The question is at what biaxial strain in the (0001) plane the mean nearest-neighbour distance of WMo3Te7Se (P3m1) reaches 2.7464 Å, to within 0.0010 Å. It is answered by calculations with rVV10 in the unnamed plane-wave code. We can run at -1.5, -0.75, 0, +0.75 and +1.5 % and at no other settings.

At 0 % the calculation returns 2.7353 Å. Current result too low. Physically, stretching a crystal usually moves its atoms apart. That points towards +0.75 %, which returns 2.7406 Å. The last two runs, joined by a straight line, point to roughly +1.57 %. Running at +1.5 %, the nearest available, gives 2.7460 Å. That is near enough to 2.7464 Å. Search finished after three runs.